The goal is an electron affinity of 4.7 eV, with a tolerance of 0.1 eV. We go through 12 films that contain sulfur one at a time and calculate the electron affinity with HSE06@PBE in GPAW. Before these calculations, we relax all crystal structures with r2SCAN.

Earlier calculations give the band gap of each candidate, as listed below.

```
candidate,crystal structure,film,band gap (eV)
Zn2BeSeS2(11-20),P3m1,3.7 Å,4.3
PbS(001),rock salt,5.9 Å,2.3
MgCdS2(11-20),P3m1,12.2 Å,3.2
Li2SO4(001),P2_1/c,7.9 Å,7.4
Cd3SeS2(010),Imm2,18.8 Å,1.9
InTlS2(100),I4/mcm,11.6 Å,1.7
CdBiS2Br(100),C2/m,6.6 Å,1.8
Na4SeS(101),P4/mmm,7.7 Å,3.1
ZnCdSeS(010),Pmc2_1,14.1 Å,2.3
MgPbSeS(11-20),P-6m2,7.9 Å,2.3
KAuS(100),Cmcm,9.4 Å,2.9
MgBeHgS3(11-20),P3m1,7.7 Å,2.9
```

For films that contain sulfur, earlier results indicate that the band gap and the electron affinity mostly move in opposite directions. The search therefore picks candidates by their band gap.

The first candidate is CdBiS2Br(100), with an electron affinity of 3.9 eV.

The result lies below the target. We move to a smaller band gap and take InTlS2(100) (1.7 eV), which yields 4.7 eV.

This crystal is the one the search looks for, so the search ends here.